**Finding the share of Ga replaced by In that gives Ga3As2P (Imm2) a chosen lattice parameter a**

We want to find the share of Ga replaced by In at which Ga3As2P (Imm2) has a lattice parameter a of 4.32 Å, within 0.02 Å. To find it, we use calculations with PBE, carried out in the unnamed code. Calculations are available only at the following settings: 0, 33.3, 66.7 and 100 %.

Our starting point is 33.3 %, which gives 4.11 Å. Too low, then. One result alone does not show the direction, so the next run is at 0 %. The result is 4.01 Å. This takes us further from the target. A run on the other side, at 100 %, gives 4.32 Å. This is within the tolerance of the target, so the search ends here.